## Which of the crystals that contain tin has the band gap we need

My goal was to find, among 10 crystals that contain tin, one whose band gap comes to 1.05 eV within 0.05 eV. I ran optB88-vdW calculations in VASP for one candidate at a time. The structures themselves come from an earlier relaxation with rVV10.

For guidance I used the known mean atomic mass of each candidate, given in this table.

```
candidate,mean atomic mass (u)
GeSnS3 (P2_1/c),58
MoSn4S10 (P-3m1),59
Ge2SnPbF8 (P1),52
Si4Sn4Te9S3 (P1),92
PtSnSe4 (P2/m),105
Ge4Sn4Te9S3 (P1),100
SnS (Pnma),75
GeSnTeSe (R3m),99
SnPbTeSe (R3m),133
CdSn5O6 (Pm),67
```

Among crystals that contain tin, a higher mean atomic mass has mostly gone with a smaller band gap in earlier results. I let that steer which candidate to try.

The first candidate was Si4Sn4Te9S3. Its band gap is 0.91 eV. Too low. Next I took SnS, whose mean atomic mass is lower (75 u), and got 1.02 eV. So this one fits, and I did not need to look further.